Which of 10 crystals of space group Pmm2 has a mean nearest-neighbour distance of 2.0766 Å, within 0.0400 Å? To answer this, candidates are calculated one after another using rev-vdW-DF2 in Quantum ESPRESSO 7.5.

The table below lists the known mean atomic mass of each candidate.

```
candidate	mean atomic mass (u)
GaBN2	27.1
GaB3As2N2	35.0
TaNbWMoSe8	98.8
WMo3Te8	124.4
TaSn2BiO6	72.3
VMo3Te6S2	97.4
ReW2MoTe8	139.2
W3MoSe8	106.6
TaPb2BiO6	90.0
Nb2ReMoS8	60.4
```

Among crystals of space group Pmm2, a higher mean atomic mass has mostly gone with a larger mean nearest-neighbour distance in earlier results. This trend is used to choose which candidate to try.

Starting with GaB3As2N2 gives a mean nearest-neighbour distance of 1.6388 Å. Since the result is below the target, TaSn2BiO6 is chosen next for its higher mean atomic mass of 72.3 u. Its result is 2.0659 Å. This meets the target of 2.0766 Å to within tolerance, and the search among the crystals ends.